## Finding a target Debye temperature among crystals that contain strontium

This page records a search among 13 crystals that contain strontium for a Debye temperature of 326 K, within 10 K. Each candidate is calculated in turn with PET-MAD-S 1.6 in UPET.

The mean atomic mass is already known for each candidate and is listed below.

```
candidate          structure  mean atomic mass (u)
Sr2PBr                  R-3m                  71.5
BaSrBi                I4/mmm                 144.6
SrZnNF                P4/nmm                  46.5
Sr4H3F5                P-43m                  37.4
SrSnSe2                Fd-3m                  91.1
SrCaCu2P2              P-3m1                  52.8
Sr2HgPt                  R3m                 142.7
Sr2NF                   R-3m                  52.1
Ba3SrSi4N8                Cm                  45.3
SrMoO3      cubic perovskite                  46.3
BaSrF4                P4/nmm                  50.2
BaSrTi2O6              Fm-3m                  41.7
KSr2AsBr2              P-6m2                  74.8
```

Previous calculations on crystals that contain strontium mostly show a lower Debye temperature for those with a higher mean atomic mass. The search was guided accordingly.

For Sr2PBr, the first candidate, a Debye temperature of 242 K is calculated.

The result is below the target. BaSrF4, whose mean atomic mass is lower (50.2 u), is calculated next, and 329 K is obtained.

Since the result lies within the tolerance of the target, the search among the crystals is ended here, after two runs.